Runs with PBEsol in ABINIT determine the pressure at which Nb (bcc) has a density of 9.472 g/cm³, within 0.040 g/cm³. Runs are possible at 0, 5, 10, 15 and 20 GPa only.

The first run, at 20 GPa, gives 9.670 g/cm³.

The current value is too high. It is known that pressure raises the density. This points the search to 10 GPa, and the run there gives 9.270 g/cm³.

A straight line through the last two runs reaches the target at about 15.0 GPa. The nearest available setting is 15 GPa, and it gives 9.476 g/cm³.

This meets the target of 9.472 g/cm³ within the tolerance, so no further run follows.